We wish to identify which of 8 crystals that contain tantalum comes within 0.1000 eV/atom of a formation energy of -1.2561 eV/atom. Each candidate is calculated separately in VASP 6.6.1 with OFR2.

The table below gives the mean atomic mass of each candidate, which is known in advance.

| candidate | structure | mean atomic mass (u) |
|---|---|---|
| ZrTaNb2N4 | P3m1 | 64.25 |
| Ta2Cu3 | I4/mmm | 110.51 |
| Ti3Ta3SiGe2 | P-62m | 95.53 |
| LiTa2AgO6 | R3 | 57.27 |
| Ba2TaAlO6 | Fm-3m | 57.86 |
| Ta2WMo | Heusler | 160.42 |
| TaNb5 | F-43m | 107.58 |
| Ti2Ta | Cmcm | 92.23 |

Among crystals that contain tantalum, a higher mean atomic mass has mostly gone together with a higher formation energy in earlier results. This helps us decide which candidate to try next.

For the first run we choose TaNb5, and obtain 0.1368 eV/atom.

This is too high, so we next choose a crystal with a lower mean atomic mass: ZrTaNb2N4, whose mean atomic mass is 64.25 u. It gives -1.4938 eV/atom.

Since the value is too low, the next candidate should have a higher mean atomic mass. We take Ti2Ta (92.23 u) and find 0.0900 eV/atom.

After three runs, the search can be brought to a close. The results so far, read together with the guiding rule, place the mean atomic mass of the wanted crystal between 64.25 u and 92.23 u. None of the candidates not yet tried lies in this interval. The nearest value obtained was that of ZrTaNb2N4, at -1.4938 eV/atom.